## Finding a crystal with a given electron affinity among films that contain tellurium

We look for a crystal among 10 films that contain tellurium whose electron affinity is 3.756 eV, to within 0.050 eV. Candidates are calculated one by one with PBE in GPAW. The atomic positions and cell shapes were taken from a prior relaxation with PBEsol.

Earlier calculations provide the band gap for all candidates. They are collected here.

```
candidate        crystal structure                     film  band gap (eV)
AlCuTe2(110)                 I-42d                    4.2 Å          1.819
Sn2TeS(010)                     Cm                    4.3 Å          1.142
ZnCdTeSe(11-20)               P3m1                    8.6 Å          1.798
InTe(110)                     C2/m                    8.3 Å          0.433
Hg2TeSe(110)                Pmc2_1                    7.7 Å          0.702
TeSe2(10-11)                     –  10 Å, Se at the surface          0.236
PbTe(110)                rock salt                    9.1 Å          0.918
SiTe2(110)                   I-42d                   11.1 Å          0.971
CsInTe3(010)                P2_1/c                    6.6 Å          1.643
InAuTe2(11-20)                 R3m                    4.5 Å          1.379
```

The choice is guided by what earlier results show for films that contain tellurium: where the band gap is larger, the electron affinity is mostly smaller.

First we calculate AlCuTe2(110), which gives 3.431 eV. Since the value falls short of the target, CsInTe3(010) was taken next because of its smaller band gap of 1.643 eV. The result is 2.842 eV. The rule of thumb fails for CsInTe3(010), whose result lies further from the target. So the band gap is not the only thing that counts. We continue the search. Since the value falls short of the target, Hg2TeSe(110) was taken next because of its smaller band gap of 0.702 eV. The result is 4.295 eV. A straight line through the two latest results meets the target at a band gap of about 1.051 eV, so the next candidate is SiTe2(110), at 0.971 eV. It yields 4.138 eV. Since the result exceeds the target, the next choice is InAuTe2(11-20), whose band gap of 1.379 eV is larger. It yields 3.726 eV. That matches the target of 3.756 eV, so this crystal is the one sought.